We're looking through 16 films with (11-20) faces for a surface energy of 0.85 J/m², with a tolerance of 0.05 J/m². The surface energy of each candidate is calculated with PET-OMat-S+D3(BJ) in UPET as we go.

From earlier calculations we already know the mean nearest-neighbour distance of each candidate:

| candidate | crystal structure | film | mean nearest-neighbour distance (Å) |
|---|---|---|---|
| ZnTe(11-20) | wurtzite | 6.4 Å | 2.6016 |
| ZnHg4Te5(11-20) | R3m | 9.1 Å | 2.7345 |
| ZnCdTe2(11-20) | P3m1 | 6.8 Å | 2.6811 |
| AlGaPN(11-20) | P3m1 | 5.3 Å | 1.9764 |
| Al2GaAsP2(11-20) | P3m1 | 7.8 Å | 2.3537 |
| InAlSb2(11-20) | R3m | 9.0 Å | 2.7108 |
| GaInAs2(11-20) | P3m1 | 6.2 Å | 2.5074 |
| In3As2P(11-20) | P3m1 | 4.3 Å | 2.5693 |
| Ga2AsP(11-20) | R3m | 8.0 Å | 2.3729 |
| CdS(11-20) | wurtzite | 6.3 Å | 2.4959 |
| InSb(11-20) | wurtzite | 9.4 Å | 2.8374 |
| LaGdO3(11-20) | P3m1 | 5.7 Å | 2.2180 |
| MgCdSe2(11-20) | P3m1 | 8.6 Å | 2.5557 |
| AlInAsP(11-20) | R3m | 8.1 Å | 2.4297 |
| AlGaCu2O4(11-20) | P-3m1 | 7.4 Å | 1.8506 |
| AlBPN(11-20) | P3m1 | 9.5 Å | 1.7184 |

Because earlier results for films with (11-20) faces show a larger mean nearest-neighbour distance mostly paired with a lower surface energy, the mean nearest-neighbour distance guides which candidate to try.

We start with AlGaPN(11-20), whose surface energy comes out as 0.93 J/m².

The result exceeds the target, and the search turns to a larger mean nearest-neighbour distance. The choice is LaGdO3(11-20), at 2.2180 Å, which yields 1.41 J/m².

Here the rule of thumb fails, since LaGdO3(11-20) ends up further from the target, so something besides the mean nearest-neighbour distance plays a part. Since the result is too high, the next candidate has a larger mean nearest-neighbour distance. For ZnCdTe2(11-20) (2.6811 Å), we obtain 0.35 J/m².

Taking a straight line through the last two results, the target lands at a mean nearest-neighbour distance near 2.4627 Å, so we try AlInAsP(11-20), at 2.4297 Å, and get 0.75 J/m².

A straight line through the last two results puts the target at a mean nearest-neighbour distance of about 2.3668 Å. Of the candidates left, Ga2AsP(11-20) is nearest, at 2.3729 Å, and gives 0.88 J/m².

So this is the crystal we were looking for.